This section searches 16 crystals of space group Cmcm for a density of 6.69 g/cm³, within 0.20 g/cm³. Each candidate is calculated in turn with MACE-MPA-0 in MACE 0.3.16. The mean atomic mass is known for all candidates. The table lists it.

| candidate | mean atomic mass (u) |
|---|---|
| NaFeF3 | 27.2 |
| Cs2PbO3 | 86.8 |
| SrCuSO | 49.8 |
| SrLa2O4 | 61.3 |
| HfSi2 | 78.2 |
| BaZr2SnO6 | 53.4 |
| CoMo3B3 | 54.2 |
| Sn2PbSeS2 | 98.0 |
| SrSi | 57.9 |
| Ti2As2O | 52.3 |
| LaCrGe2 | 84.0 |
| CoPbSO | 78.5 |
| La3ReO8 | 60.9 |
| SrPb | 147.4 |
| TlPbI3 | 158.5 |
| BaCaZr2O6 | 45.6 |

The choice of candidates is guided by earlier results. For crystals of space group Cmcm, those with a higher mean atomic mass mostly have a higher density. Ti2As2O is calculated first. It gives 3.62 g/cm³. This is below the target. The next crystal is SrPb, whose mean atomic mass of 147.4 u is higher. It gives 6.58 g/cm³. The result matches the target of 6.69 g/cm³ within the tolerance. The search ends with this crystal.